At what biaxial strain in the (001) plane does the band gap of Al3GaSb2P2 (P-4m2) come to 0.70 eV, within 0.01 eV? To answer this, we carried out PBE calculations with CP2K. The setting can take only the values 0, +1, +2 and +3 %, and no other values were available for the calculations.

Starting at 0 %, we obtain 0.80 eV. Because the first run was made at an extreme setting and its value came out too high, the search can move in one direction only. With +1 %, the result is 0.77 eV. Fitting a straight line to the last two points gives an estimate of about +3.3 %. The next run is at the nearest available setting, +3 %, and gives 0.70 eV. The run at +3 % gives 0.70 eV, which is close enough to 0.70 eV. This took three runs in all.